The question is which of 10 crystals of space group Pm reaches a volume per atom of 12.538 Å³ to within 0.700 Å³. Candidates are calculated one after another with revPBE+D3(BJ) in CP2K 2026.2. Known mean atomic mass of the candidates:

```json
[
  {"candidate": "AlInPBr", "mean atomic mass (u)": 63.17},
  {"candidate": "AlInSbAs", "mean atomic mass (u)": 84.62},
  {"candidate": "AlGa2InAsP3", "mean atomic mass (u)": 56.14},
  {"candidate": "Hg4Te2SeS", "mean atomic mass (u)": 146.07},
  {"candidate": "Zn3CdO4", "mean atomic mass (u)": 46.57},
  {"candidate": "SiGe5N8", "mean atomic mass (u)": 35.95},
  {"candidate": "AlInBiAs", "mean atomic mass (u)": 106.43},
  {"candidate": "Cd4Te2SeS", "mean atomic mass (u)": 101.98},
  {"candidate": "Si3Ge3N8", "mean atomic mass (u)": 29.59},
  {"candidate": "Bi2Sb6Te10SeS", "mean atomic mass (u)": 126.78}
]
```

Earlier results for crystals of space group Pm show that those with a higher mean atomic mass mostly have a larger volume per atom. This guides the choice of candidates.

1. AlInPBr is calculated first, giving a volume per atom of 24.326 Å³.
2. Too high. Moving to a lower mean atomic mass, the search takes Si3Ge3N8, whose mean atomic mass is 29.59 u, and obtains 11.330 Å³.
3. Estimate (straight line through the last two results): mean atomic mass about 32.71 u. Nearest remaining: SiGe5N8 (35.95 u). Result: 12.082 Å³.

The crystal sought has thus been found, and the search is complete.